## KNaH2S2 (Pm): share of S replaced by Se needed for a given mean nearest-neighbour distance

For KNaH2S2 (Pm), the question is which share of S replaced by Se gives a mean nearest-neighbour distance of 1.84 Å within 0.01 Å. Each run is a PET-OMat-S+D3(BJ) calculation in UPET. The answer is limited to the computed settings, which are 0, 25, 75 and 100 %.

Starting at 100 %, the run gives 1.93 Å. A value above the target at the end of the range leaves only one direction open. The run with 25 % comes next and gives 1.86 Å. The last two results, joined by a straight line, point to about 4 %. At 0 %, the nearest setting, the result is 1.84 Å. This satisfies the tolerance. No more settings are tried.

Below is a list of all runs, in the order in which they were made.

| share replaced (%) | mean nearest-neighbour distance (Å) |
|---|---|
| 100 | 1.93 |
| 25 | 1.86 |
| 0 | 1.84 |